The search covers 10 crystals of space group I-4m2 that contain carbon and looks for a volume per atom of 11.281 Å³ within 0.400 Å³. Each candidate is calculated in turn with PBE in the unnamed code. The following table gives the mean atomic mass of every candidate, known in advance.

```
candidate  mean atomic mass (u)
TiSi2C3                    23.3
Hf4CN2                    107.7
GeSn3C2                    75.5
GePb3C2                   119.7
Si3GeC2                    30.2
Ti2Mo2CN                   52.3
Si4SnC5                    29.1
WMoC                       97.3
Si9C                       26.5
ZrZnAgC2                   57.7
```

The choice is guided by earlier results for crystals of space group I-4m2 that contain carbon: a higher mean atomic mass there mostly comes with a larger volume per atom.

First, Si3GeC2 is calculated. Its volume per atom is 13.390 Å³. This is too high, so the next candidate has a lower mean atomic mass: TiSi2C3, with 23.3 u. It gives 11.412 Å³. This is the crystal being looked for. The search ends after two runs.